You want to know what biaxial strain in the (001) plane brings the mean nearest-neighbour distance of TiFe (CsCl type) to 2.6100 Å, give or take 0.0020 Å. I find out with PBE in CP2K. I can run the calculations at 0, +1.2, +2.4 and +3.6 % and at no other settings.

The first run, at +2.4 %, gives 2.5940 Å. So far the value comes out too low. I choose +3.6 % next because stretching a crystal usually moves its atoms apart, and it gives 2.6107 Å. That is within the tolerance, and the search stops here. Interpolating between the results, I estimate exactly 2.6100 Å at about +3.55 %.